Finding the biaxial strain in the (001) plane that gives SnSiO4 (Cmmm) the wanted strain normal to the plane

Goal: find the biaxial strain in the (001) plane at which SnSiO4 (Cmmm) has a strain normal to the plane of 1.19 %, give or take 0.10 %. Method: SevenNet-0+D3(BJ) in SevenNet 0.13.0. The runs are limited to the following settings: -1.5, -0.75, +0.75 and +1.5 %.

First run at -0.75 %: 0.56 %. A crystal that is stretched in a plane usually gets thinner across it. Given that the value is too low, -1.5 % is the sensible next setting, and it gives 1.16 %. This one is inside the tolerance, and the search ends with two runs.